The thickness of a film with (110) faces at which the mean nearest-neighbour distance of ZrPtGe (half-Heusler) reaches 2.586 Å, within 0.002 Å, was determined by calculations with PET-OMat-S in UPET 0.3.1. Runs can only be carried out at the following settings: 4.3, 6.5, 8.7 and 10.8 Å.

A first run was made at 10.8 Å and gave 2.622 Å. Since the first run already used an extreme setting and its value came out too high, the search could only continue in one direction. The next run was made at 8.7 Å, which gave 2.614 Å. This moved toward the target but not far enough, and the next run was made further on, at 4.3 Å. It gave 2.586 Å. The tolerance is met by this value, so the search was concluded.